### Picking a crystal from crystals that contain nitrogen by its band gap

One of 12 crystals that contain nitrogen is wanted with a band gap of 0.7 eV, within 0.1 eV. Candidates are calculated one at a time with PBEsol, using Quantum ESPRESSO. The crystal structures used here had previously been brought to equilibrium with PBE.

The following table gives the known mean atomic mass for every candidate.

```json
[
  {"candidate": "NbN", "structure": "P6_3/mmc", "mean atomic mass (u)": 53.46},
  {"candidate": "Hf5SnN8", "structure": "F-43m", "mean atomic mass (u)": 80.23},
  {"candidate": "Ca3Al2N4", "structure": "C2/c", "mean atomic mass (u)": 25.58},
  {"candidate": "AlIn3N4", "structure": "Pm-3m", "mean atomic mass (u)": 53.43},
  {"candidate": "Al6P5N", "structure": "P31m", "mean atomic mass (u)": 27.56},
  {"candidate": "VWN2", "structure": "Pmma", "mean atomic mass (u)": 65.70},
  {"candidate": "ScAl2BN4", "structure": "Pm", "mean atomic mass (u)": 20.72},
  {"candidate": "YScAl2N4", "structure": "Cmmm", "mean atomic mass (u)": 30.48},
  {"candidate": "Ta2MoCN2", "structure": "Amm2", "mean atomic mass (u)": 82.98},
  {"candidate": "Hf3Ge3N8", "structure": "Pm", "mean atomic mass (u)": 61.82},
  {"candidate": "ScTiN2", "structure": "Pmmn", "mean atomic mass (u)": 30.21},
  {"candidate": "B6P5N", "structure": "P31m", "mean atomic mass (u)": 19.48}
]
```

In earlier calculations on crystals that contain nitrogen, a higher mean atomic mass has mostly been accompanied by a smaller band gap, which gives the search a sensible direction.

For Ta2MoCN2, the first crystal tried, the result is 0.0 eV. Being too low, the result points towards a lower mean atomic mass, so VWN2 is tried next. Its mean atomic mass is 65.70 u, and it yields 0.0 eV. The value lies below the target. A lower mean atomic mass is needed, and AlIn3N4, with 53.43 u, gives 0.3 eV. A linear estimate places the target at a mean atomic mass of around 37.07 u, so the next candidate is YScAl2N4, whose mean atomic mass is 30.48 u. It gives 0.7 eV. That is within the tolerance, so this crystal is the one the search was looking for, found after four runs.